At which biaxial strain in its plane does the film height of Sc2BiSbTe2Se4 (single layer) reach 6.590 Å, give or take 0.010 Å? Calculations with PET-OMat-S in UPET 0.3.1 can answer that. Runs are possible at -2, -1, 0, +1 and +2 %, and at no other settings.

The search opens at 0 %, with a result of 6.728 Å. That lies above the target. To see which way to go, a second run is made at -1 %, and it gives 6.795 Å. A linear estimate from the last two runs points to about +2.1 %. The nearest setting we can use is +2 %, and it gives 6.590 Å. This is close enough to the target of 6.590 Å, and the search stops.